Search among crystals that contain tin for a crystal with a prescribed maximum zone-centre phonon frequency without LO shift

Calculations with VASP at the PBEsol level were carried out candidate by candidate to find which of 14 crystals that contain tin has a maximum zone-centre phonon frequency without LO shift of 744.5 cm⁻¹ within 30.0 cm⁻¹. From earlier calculations, the mean nearest-neighbour distance is available for all candidates. These values are listed below.

```
candidate   structure  mean nearest-neighbour distance (Å)
GeSnS2             Cm                                 2.64
Na2WSnO6          R-3                                 2.02
CaSnPbCl6        P312                                 2.77
CdSn2Te2Se       P3m1                                 3.00
YTiSn          P4/nmm                                 2.94
CaSn2PbO6        Pmm2                                 2.11
In2AgSn2         I4mm                                 3.10
SrSnO3           R-3c                                 2.15
Mg2SnTe3         Immm                                 2.98
Ge3SnO8          Cmmm                                 1.91
CdSnAsP           R3m                                 2.53
ThSn        CsCl type                                 3.31
IrSn        NiAs type                                 2.69
Ni3Sn           Fm-3m                                 2.53
```

For crystals that contain tin, earlier results indicate that the maximum zone-centre phonon frequency without LO shift is mostly lower where the mean nearest-neighbour distance is larger. We use this to guide the choice.

1. The first candidate is CaSnPbCl6, with a calculated maximum zone-centre phonon frequency without LO shift of 234.2 cm⁻¹.
2. Being too low, this led us to a candidate with a smaller mean nearest-neighbour distance, namely Na2WSnO6 (2.02 Å), for which the calculation gives 895.8 cm⁻¹.
3. A linear estimate from the last two results places the target near a mean nearest-neighbour distance of 2.19 Å. The closest remaining candidate is SrSnO3, with 2.15 Å. It gives 732.8 cm⁻¹.

Since this lies within the tolerance, this crystal is the one that was looked for, and three runs were needed in all.